Search for a specified refractive index among crystals that contain oxygen

Among 11 crystals that contain oxygen, a crystal with a refractive index of 2.43 within 0.03 is sought. The refractive index is obtained for one candidate after another from LDA calculations in Quantum ESPRESSO. All crystal structures had been relaxed with PBE before the present calculations were made.

The table below lists the minimum direct gap of each candidate, as known from earlier calculations.

```
candidate         structure  minimum direct gap (eV)
HfO2               P4_2/mnm                    3.804
RbIO3                   R3m                    2.740
SrTiO3     cubic perovskite                    2.133
BaTiO3     cubic perovskite                    1.827
MgZnO2                 R-3m                    2.706
BaTiO3                 P4mm                    2.296
BaTiO3                 Amm2                    2.829
YAuO2              P6_3/mmc                    2.668
KNO3                    R3m                    2.872
SiO2                 rutile                    5.047
RbBrO3                  R3m                    3.933
```

Among crystals that contain oxygen, a larger minimum direct gap has in earlier results mostly gone with a lower refractive index. The choice of candidates is guided accordingly.

The initial candidate is SrTiO3, which gives 2.52. To lower the result, the next crystal has a larger minimum direct gap: BaTiO3 (P4mm), at 2.296 eV. Its calculation gives 2.43. This crystal matches the target of 2.43 within the tolerance. The search ends after two runs.